The question is at which biaxial strain in the (0001) plane the mean nearest-neighbour distance of HfSe2 (CdI2 type) reaches 2.662 Å, within 0.001 Å. We answer it with PBE+D3(BJ) calculations in GPAW 26.7.0. Only -1.5, -1, -0.5 and 0 % are possible settings for a run here.

The first calculation is at 0 %, and it gives 2.669 Å.

So far the result is too high. The physics helps here: stretching a crystal usually moves its atoms apart. Following that, we run -0.5 % and obtain 2.665 Å.

Drawing a line through the last two points puts the target near -0.88 %. We take -1 %, the closest option, and get 2.662 Å.

That lands within the tolerance around the target 2.662 Å, and we stop.